# Finding the thickness of a film with (100) faces that gives GaAlN2 (P-4m2) the right band gap

The question is which thickness of a film with (100) faces gives GaAlN2 (P-4m2) a band gap of 2.259 eV, within a tolerance of 0.040 eV. Each step is a calculation with r2SCAN, carried out in the unnamed plane-wave code. Because runs can only be performed at 4.7, 7.9, 11 and 14.1 Å, the question comes down to choosing among these settings.

The first run, at 4.7 Å, gives 1.750 eV. The search began at the edge of the range, where the result turned out too low. That narrowed the options to settings on one side only, and the following run, with 11 Å, gives 2.452 eV. The runs at 4.7 Å and 11 Å fall on either side of the target, so the next one goes to 7.9 Å, between them, giving 2.254 eV. The result sits close enough to the target to count as a hit, and the search finishes after three runs.